Which biaxial strain in the (010) plane brings the volume per atom of VW3 (Cmmm) to 15.322 Å³, within 0.020 Å³? PET-OMAD-S calculations in UPET 0.3.1 are made at several settings to find out. Runs are available only at 0, +0.8, +1.6 and +2.4 %.

The first run, at 0 %, gives 15.074 Å³.

So far the value was too low. The next setting, +0.8 %, lies on the side indicated by the fact that stretching a crystal usually gives it more volume. Its result was 15.201 Å³.

By a straight line through the two latest values, the target lies at about +1.56 %. At +1.6 %, the nearest setting, the result is 15.328 Å³.

This is within the tolerance. The search ends after three runs.